# Setting the minimum direct gap of GaS (single layer) by strain along the line at right angles to a shortest lattice vector under uniaxial stress

Target: a minimum direct gap of 2.399 eV for GaS (single layer), within 0.007 eV. Setting: strain along the line at right angles to a shortest lattice vector under uniaxial stress. Method: PW91 in FLEUR. The structures used here had been relaxed beforehand with a different method, PBE. Runs can be done only at -0.5, 0, +0.5 and +1 %, and at no other settings.

The search opens with a run at +1 %. The result is 2.311 eV. Run one used an extreme setting, and its value was too low. That leaves settings on one side only, and 0 % comes next, giving 2.402 eV.

This result is within tolerance, and the search is done. To hit 2.399 eV exactly, interpolation between the runs suggests about +0.033 %.